Which of 12 crystals of space group R-3m has a volume per atom of 12.4 Å³, within 0.9 Å³? We answer this by calculating the volume per atom of one candidate after another with PBEsol in the unnamed plane-wave code. The mean atomic mass, known beforehand for all candidates, is given in the table below.

<table>
<tr><th>candidate</th><th>mean atomic mass (u)</th></tr>
<tr><td>Cs3RbI2Br2</td><td>112</td></tr>
<tr><td>Cs2O</td><td>94</td></tr>
<tr><td>Cs4MoPbCl12</td><td>70</td></tr>
<tr><td>SnPb6S7</td><td>113</td></tr>
<tr><td>ZrHfS4</td><td>66</td></tr>
<tr><td>YGaN2</td><td>47</td></tr>
<tr><td>NaLiCl2</td><td>25</td></tr>
<tr><td>TlBi</td><td>207</td></tr>
<tr><td>K5CuSb2</td><td>63</td></tr>
<tr><td>Ti8C5</td><td>34</td></tr>
<tr><td>InAuTe2</td><td>142</td></tr>
<tr><td>NbNiSi4</td><td>44</td></tr>
</table>

For crystals of space group R-3m, earlier results indicate that the volume per atom is mostly larger where the mean atomic mass is higher. This trend guides the search. As the first candidate, ZrHfS4 has a volume per atom of 18.3 Å³. This is above the target, so a crystal with a lower mean atomic mass is next: Ti8C5, with 34 u. It gives 12.1 Å³. With a result matching 12.4 Å³, this crystal is the one sought, identified after two runs.